This section shows how to search a set of 12 crystals of space group I4/m for a density of 14.09 g/cm³, within 0.30 g/cm³. The density of each candidate is calculated in turn with SevenNet-l3i5 in SevenNet.

Before we begin, we collect the known values of mean atomic mass for all candidates in a table.

\begin{tabular}{lr}
\hline
candidate & mean atomic mass (u) \\
\hline
Sr2CuWO6 & 51.9 \\
Sr2TiSnO6 & 43.8 \\
CoNi2Pt12 & 167.8 \\
HfNbPb2O6 & 78.2 \\
Ti4CrN5 & 31.3 \\
Ba2HfPbO6 & 75.6 \\
Sr2ZrSnO6 & 48.1 \\
VW4N5 & 85.6 \\
Zr4CrN5 & 48.7 \\
Mg4VO5 & 22.8 \\
Sr2HfSnO6 & 56.8 \\
Sr2HfTiO6 & 49.8 \\
\hline
\end{tabular}

Among crystals of space group I4/m, a higher mean atomic mass has mostly gone together with a higher density in earlier results. This helps us decide which candidate to try next.

A first calculation is made for Sr2HfSnO6. The result is 6.82 g/cm³.

We are below the target, so we look for a higher mean atomic mass. The choice falls on VW4N5, with 85.6 u, which gives 14.07 g/cm³.

Since the value lies within the tolerance, this is the crystal we set out to find. In total the search required two runs.